Target: a work function of 3.1 eV, give or take 0.1 eV. Candidates: 10 films that contain tellurium. Method: r2SCAN in the unnamed plane-wave code, one crystal per run. Earlier calculations give the mean nearest-neighbour distance for each candidate, as follows.

| candidate | crystal structure | film | mean nearest-neighbour distance (Å) |
|---|---|---|---|
| Cu3SbTe4(100) | I-42m | 12.1 Å | 2.5556 |
| InTe(001) | – | 9 Å, In at the surface | 3.0908 |
| BaMo3Te3(0001) | P6_3/m | 6.8 Å | 2.7876 |
| LaBiTe2O(110) | P4/nmm | 6.4 Å | 2.6840 |
| Sb3Te2(11-20) | R-3m | 10.5 Å | 2.8843 |
| ScTe(11-20) | NiAs type | 6.1 Å | 2.8453 |
| InMo3Te3(0001) | P6_3/m | 6.9 Å | 2.7742 |
| Pd2Te3(10-10) | R-3 | 8.1 Å | 2.6205 |
| LaScTe(100) | P4/nmm | 6.7 Å | 3.1192 |
| Cu2GeTe3(010) | Imm2 | 12.6 Å | 2.5269 |

Earlier results on films that contain tellurium link the two properties. Where the mean nearest-neighbour distance is larger, the work function is mostly smaller, and this guides which candidate to try. We start with ScTe(11-20), which gives 3.3 eV. The result is above the target, so we move to a larger mean nearest-neighbour distance. Sb3Te2(11-20) has 2.8843 Å and gives 4.8 eV. Sb3Te2(11-20) went the wrong way, against the rule of thumb. The mean nearest-neighbour distance does not decide everything. We continue. Since that is too high, we pick a crystal with a larger mean nearest-neighbour distance, namely LaScTe(100) at 3.1192 Å. It gives 3.1 eV. This crystal meets the condition, and the search ends here.